### Determination of the pressure at which LiNbO2 (P6_3/mmc) attains a given lattice parameter a

The lattice parameter a of LiNbO2 (P6_3/mmc) is to be brought to 2.8757 Å, with a tolerance of 0.0030 Å, by varying the pressure. All values are obtained from PBEsol calculations in Quantum ESPRESSO. It is assumed that runs are possible at 0, 4, 8 and 16 GPa and at no other settings.

A first run is made at 0 GPa, and a value of 2.8918 Å is obtained. It is known that pressure usually shortens the lattice parameters. With the current value too high, the setting is therefore moved to 4 GPa, and 2.8752 Å is obtained.

This value is accepted, as it lies within the tolerance of the target. Interpolation between the calculated points places exactly 2.8757 Å at roughly 3.88 GPa.